The aim is to identify, among 16 crystals with the cubic perovskite structure, one with a shear modulus of 35.8 GPa within 4.0 GPa, and to this end the candidates are calculated one at a time with PET-MAD-S 1.6 in UPET 0.3.1. For each of the candidates, the volume per atom is known from previous calculations, as summarised in the table that follows.

| candidate | volume per atom (Å³) |
|---|---|
| BaLiH3 | 12.69 |
| LiCdF3 | 16.31 |
| CaSnO3 | 12.98 |
| SrTiO3 | 11.92 |
| SrNbO3 | 13.18 |
| CsHgCl3 | 30.24 |
| NaMoSe3 | 24.81 |
| PbZrO3 | 14.36 |
| KPtF3 | 16.10 |
| NaMoS3 | 21.33 |
| SrGeO3 | 11.03 |
| CsScBr3 | 32.07 |
| NaMoO3 | 11.54 |
| CsZnF3 | 14.96 |
| LiSrH3 | 10.99 |
| MgAuF3 | 12.21 |

For crystals with the cubic perovskite structure, earlier results indicate that a larger volume per atom mostly comes with a lower shear modulus. This relation is used to direct the search.

The first crystal calculated is CaSnO3, which gives 95.8 GPa. Since this is too high, a crystal with a larger volume per atom is taken next: NaMoS3, with a volume per atom of 21.33 Å³, which gives 20.5 GPa. The result is too low, so a candidate with a smaller volume per atom is needed, and LiCdF3, at 16.31 Å³, gives 19.2 GPa. Contrary to what the rule of thumb suggests, the value for LiCdF3 lies further from the target, and the volume per atom clearly does not account for everything. The search proceeds nonetheless. Because the value is below the target, SrNbO3 is tried next, since its volume per atom of 13.18 Å³ is smaller. It returns 85.5 GPa. A linear estimate based on the last two results suggests a volume per atom of about 15.53 Å³. Of the remaining crystals, CsZnF3 (14.96 Å³) lies nearest to this, and its result is 35.5 GPa. The search therefore ends with this crystal, which matches the target of 35.8 GPa after five runs.